The task is to find, among 8 crystals that contain lithium, a crystal whose maximum zone-centre phonon frequency without LO shift is 333.90 cm⁻¹, allowing a deviation of 10.00 cm⁻¹. We calculate the candidates one after another with PBE in Quantum ESPRESSO. We start from earlier calculations, which provide the volume per atom of each candidate. The following table summarizes them.

| candidate | structure | volume per atom (Å³) |
|---|---|---|
| CaLiAlF6 | P-31c | 12.12 |
| Li8PbO6 | R-3 | 9.52 |
| LiAl2Ir | Heusler | 13.78 |
| NaLiTa2Se6 | R3 | 23.67 |
| Li2AlGaO4 | C2/m | 8.69 |
| Li2ZrN2 | P-3m1 | 10.22 |
| NaLiNb2S6 | R3 | 21.01 |
| LiGaO2 | R-3m | 9.16 |

Within crystals that contain lithium, earlier results show that the maximum zone-centre phonon frequency without LO shift is mostly lower when the volume per atom is larger. This observation guides the choice that follows.

Our starting candidate is Li8PbO6, whose maximum zone-centre phonon frequency without LO shift is found to be 588.70 cm⁻¹.

The result lies above the target. We therefore turn to NaLiNb2S6, which has a larger volume per atom of 21.01 Å³, and obtain 443.12 cm⁻¹.

The result exceeds the target. Following the rule of thumb, we move to a larger volume per atom and calculate NaLiTa2Se6, whose volume per atom is 23.67 Å³. The result is 265.06 cm⁻¹.

In summary, the search closes without a result. The results so far and the guiding rule point to a volume per atom between 21.01 Å³ and 23.67 Å³, but no untried candidate lies in that range. Across three runs, the closest value was 265.06 cm⁻¹, obtained for NaLiTa2Se6.